# Screening films with (10-10) faces that contain phosphorus for a target ionisation energy

Which of 9 films with (10-10) faces that contain phosphorus has an ionisation energy of 4.90 eV within 0.03 eV? The ionisation energy is calculated with PBEsol in the unnamed plane-wave code, one candidate at a time. Earlier calculations give the following values of mean nearest-neighbour distance for the candidates.

```
candidate              crystal structure                    film  mean nearest-neighbour distance (Å)
BaNaP(10-10)                       P-62m                  20.4 Å                                 3.04
Al2Ga2In2As3P3(10-10)                  –   7 Å, P at the surface                                 2.40
In6SbAs3P2(10-10)                   P31m                  19.3 Å                                 2.59
In6SbAs2P3(10-10)                   P31m                  12.8 Å                                 2.57
Al4As3P(10-10)                         –  14 Å, P at the surface                                 2.40
AlP(10-10)                      wurtzite                  13.4 Å                                 2.33
Ga2InP3(10-10)                    P6_3mc                   6.8 Å                                 2.35
Al3In3SbAs3P2(10-10)                P31m                  12.4 Å                                 2.46
In6PN5(10-10)                       P31m                  16.4 Å                                 2.16
```

Among films with (10-10) faces that contain phosphorus, a larger mean nearest-neighbour distance has mostly gone with a lower ionisation energy in earlier results. The choice is guided by this.

1. First, Al3In3SbAs3P2(10-10) is calculated, giving 5.11 eV.
2. Since the result is too high, we turn to a larger mean nearest-neighbour distance and take In6SbAs3P2(10-10) (2.59 Å). It gives 4.88 eV.

The search therefore ends here, with this crystal as the one sought.